Tuning the mean nearest-neighbour distance of TiO2 (I4_1/amd) by pressure

It is to be determined at which pressure the mean nearest-neighbour distance of TiO2 (I4_1/amd) reaches 1.903 Å, within 0.001 Å. This is answered by calculations with PBEsol in SIESTA. Runs are restricted to the settings 0, 4, 8 and 12 GPa.

The first run is made at 0 GPa and gives 1.931 Å. The value obtained so far is too high. Since pressure usually brings the atoms closer together, the next run is made with 8 GPa, which gives 1.912 Å. A straight line through the last two runs reaches the target at about 11.8 GPa. The nearest available setting, 12 GPa, is used next and gives 1.903 Å. The search therefore ends, the target of 1.903 Å having been reached within the tolerance after three runs.

The runs described in this section are collected below in the sequence in which they were made.

\begin{tabular}{lr}
\hline
pressure (GPa) & mean nearest-neighbour distance (Å) \\
\hline
0 & 1.931 \\
8 & 1.912 \\
12 & 1.903 \\
\hline
\end{tabular}